## The pressure at which Li2AuSn (F-43m) reaches a target Fermi velocity

We look for the pressure at which the Fermi velocity of Li2AuSn (F-43m) reaches 11.548 ×10⁵ m/s within 0.050 ×10⁵ m/s, and answer this with PBEsol calculations in PySCF. Calculations are possible at 0, 4, 8 and 16 GPa and at no intermediate or further settings.

Our first run uses 0 GPa and returns 10.959 ×10⁵ m/s. A first result below the target at the outermost setting leaves only one direction open. The search therefore turns to 8 GPa and finds 11.535 ×10⁵ m/s. The value falls within the tolerance, and the search concludes here.